At which pressure does the maximum zone-centre phonon frequency without LO shift of V2RuMo (Heusler) come to 250.2 cm⁻¹, within 0.5 cm⁻¹? We find out with PBEsol in VASP. The runs exist for 0, 1.5, 3, 4.5 and 6 GPa, and for no other settings.

We start at 4.5 GPa. The result is 257.6 cm⁻¹. The value is too high. One run does not show which way to go, so we try 1.5 GPa. It gives 252.8 cm⁻¹. The last two runs give a linear estimate of about −0.1 GPa. We choose 0 GPa, the closest setting, and find 250.4 cm⁻¹. The result is within the tolerance, so no further run is needed.